Finding the biaxial strain in the (0001) plane that gives Co3PtSi3Ge (R3) the density we want

You wanted to know at which biaxial strain in the (0001) plane Co3PtSi3Ge (R3) has a density of 9.216 g/cm³, to within 0.020 g/cm³. I ran PBE in VASP 6.6.1 at several settings to find out. Only -2.4, -1.2, 0, +1.2 and +2.4 % are available as settings for these runs.

First I tried 0 % and got 8.998 g/cm³. With the current value too low, and given that stretching a crystal usually lowers its density, the sensible next step was −1.2 %. It produced 9.116 g/cm³. Drawing a straight line through the last two results puts the target near −2.2 %, so I went to the closest setting, −2.4 %, and got 9.227 g/cm³. This lands close enough to the target of 9.216 g/cm³, and the search ended after three runs.